## Search over pressure for a target volume per atom of Ag2PdPbO4 (I-4m2)

The aim was to find the pressure at which the volume per atom of Ag2PdPbO4 (I-4m2) reached 12.99 Å³, within 0.03 Å³. Each run was a PBEsol calculation in Quantum ESPRESSO 7.5. The calculations could be set up only at the following settings: 0, 1.5, 3 and 4.5 GPa.

The starting point was 0 GPa, where the value came out as 13.40 Å³. The value so far was too high. Since pressure lowers the volume per atom, the next run used 3 GPa, which gave 12.99 Å³. The result matched the target of 12.99 Å³ within the tolerance, and no further runs were made.